SrTe (rock salt): finding the right isotropic strain for a target shortest interatomic distance

Here's the question. At what isotropic strain does the shortest interatomic distance of SrTe (rock salt) reach 3.383 Å, within 0.003 Å? We answer it with PBE calculations in the unnamed plane-wave code. We can't pick any setting we like. We can run at -3, -2.5, -1.5, -1, 0, +0.5, +1, +1.5, +2 and +3 %, and only there.

Start with +1.5 %. It comes out at 3.410 Å. Our value is too high. Because stretching the lattice lengthens the bonds, the next step is +1 %. It gives 3.393 Å. Draw a straight line through the last two runs. It hits the target at about +0.71 %. The nearest setting we can use is +0.5 %. There we get 3.376 Å. +0.5 % and +1 % are neighbours. The target of 3.383 Å lies between their results. Neither result is within the tolerance, though. The closest is +0.5 %, with 3.376 Å. A straight line between the two reaches 3.383 Å at about +0.71 %.